Search for a target change in volume per atom among gold-doped crystals

Among 11 gold-doped crystals, a crystal with a change in volume per atom of 0.556 %, within 0.100 %, was sought by calculating the change in volume per atom of one candidate after another with PET-OMat-S in UPET. The candidates and their distance to the site's neighbours, as known from earlier calculations, are set out below.

| candidate | crystal structure | defect | mean distance to neighbours (Å) |
|---|---|---|---|
| CoPdSi4 | P4/mmm | Au-doped, cell of 24 atoms | 2.5731 |
| BiFeO3 | R3c | Au-doped, cell of 40 atoms | 2.1930 |
| MgAg | P4/mmm | Au-doped, +1.5% biaxial strain in the (001) plane, cell of 32 atoms | 3.0828 |
| LuNiSb | half-Heusler | Au-doped, cell of 24 atoms | 2.8330 |
| In2FeS4 | spinel | Au-doped, cell of 28 atoms | 2.4899 |
| SrCu2O3 | Cmmm | Au-doped, cell of 36 atoms | 2.0604 |
| CoPtO2 | R-3m | Au-doped, cell of 28 atoms | 2.1098 |
| ZnSiO3 | R-3 | Au-doped, cell of 40 atoms | 2.1778 |
| AlPtMo6 | Pm-3 | Au-doped, cell of 32 atoms | 2.8246 |
| HfNi5 | F-43m | Au-doped, cell of 24 atoms | 2.8364 |
| LaPd2As2 | I4/mmm | Au-doped, cell of 25 atoms | 2.6432 |

Among gold-doped crystals, a larger distance to the site's neighbours has in earlier results mostly gone with a smaller change in volume per atom, which served as a guide in choosing the next candidate. The first candidate is Au-doped In2FeS4, whose change in volume per atom comes out as 1.748 %. The value being too high, the search turns to Au-doped AlPtMo6, which has a larger distance to the site's neighbours (2.8246 Å). Its calculated value is 0.365 %. The result lies below the target, and the search moves to a smaller distance to the site's neighbours. For Au-doped LaPd2As2 (2.6432 Å) the calculation yields 1.099 %. The search ended without a match. Taken together, the results and the rule that guided the search place the sought crystal at a distance to the site's neighbours between 2.6432 Å and 2.8246 Å, yet none of the remaining candidates falls within that interval. The closest value obtained was that of Au-doped AlPtMo6, at 0.365 %.